# Searching crystals that contain lutetium for a target mean nearest-neighbour distance

We search 16 crystals that contain lutetium for a mean nearest-neighbour distance of 3.08 Å, with a tolerance of 0.05 Å. Candidates are calculated one by one using LDA in GPAW.

The following table gives the known mean atomic mass for each candidate.

| candidate | mean atomic mass (u) |
|---|---|
| LuAl3 (Cu3Au type) | 64.0 |
| LuPd2Sn (Heusler) | 126.6 |
| LuOF (R-3m) | 70.0 |
| LuRh2 (cubic Laves) | 126.9 |
| LuTlTe2 (R-3m) | 158.6 |
| LuBi2ClO4 (P4/mmm) | 86.5 |
| LuMgAlO4 (I4mm) | 41.5 |
| LuScGaAu (F-43m) | 121.7 |
| LuIn3 (Cu3Au type) | 129.9 |
| LuRh3B (Pm-3m) | 98.9 |
| Lu2Mg3Sc (P-3m1) | 78.0 |
| LaLuV2O8 (I-4m2) | 45.3 |
| LuInPd2 (Heusler) | 125.7 |
| LaLuO3 (P3m1) | 72.4 |
| LuPO4 (I4_1/amd) | 45.0 |
| LuAuSn (half-Heusler) | 163.5 |

Among crystals that contain lutetium, a higher mean atomic mass has mostly gone with a larger mean nearest-neighbour distance in earlier results. The search uses this to choose candidates. For LuPd2Sn, the first candidate, the calculation gives 2.84 Å. This is too low, so the next candidate has a higher mean atomic mass: LuTlTe2, with 158.6 u. It gives 3.06 Å. The search ends with this crystal, which meets the target after two runs.